**Searching crystals that contain magnesium for a crystal with the wanted band gap**

The question is which of 15 crystals that contain magnesium has a band gap of 4.80 eV, within 0.10 eV. I calculate the band gap with PW91 in FLEUR, one candidate at a time. These values use structures that I first relax with PBEsol.

I start from the known mean atomic mass of the candidates, listed here.

| candidate | mean atomic mass (u) |
|---|---|
| Mg2ZnO3 (I4/mmm) | 27.0 |
| MgAl2C2 (P-3m1) | 20.5 |
| MgZnTe2 (R3m) | 86.2 |
| MgSe (NiAs type) | 51.6 |
| MgHg3SO3 (P3m1) | 88.3 |
| MgCuBi (half-Heusler) | 98.9 |
| Mg6SnP (Amm2) | 36.9 |
| Mg3ZnSe3S (P4/mmm) | 50.9 |
| MgZnSi2As4 (I-4) | 55.7 |
| MgO (rock salt) | 20.2 |
| MgZnCd2O4 (P3m1) | 47.3 |
| MgGeN2 (P3m1) | 31.2 |
| MgSe (wurtzite) | 51.6 |
| Mg2Sn (antifluorite) | 55.8 |
| MgZnO2 (P-6m2) | 30.4 |

I let earlier results for crystals that contain magnesium guide the choice. In those, the band gap is mostly smaller where the mean atomic mass is higher. I start with MgHg3SO3, which gives 0.00 eV. The value is too low. Next is MgO, with a lower mean atomic mass of 20.2 u, and it gives 4.79 eV. This lies within the tolerance, so the search ends with this crystal after two runs.